**Reaching a set mean nearest-neighbour distance in Ge2SnO6 (C2) by changing the share of O replaced by S**

Target: a mean nearest-neighbour distance of 2.237 Å for Ge2SnO6 (C2), with a tolerance of 0.020 Å. We vary the share of O replaced by S and calculate each case with r2SCAN in VASP. The available runs are at 0, 33.3, 66.7, 83.3 and 100 % only.

We start at 66.7 % and get 1.990 Å.

That is too low. One run does not tell us which way to go, so we try 100 % next and get 2.246 Å. That is inside the tolerance. No further runs are needed.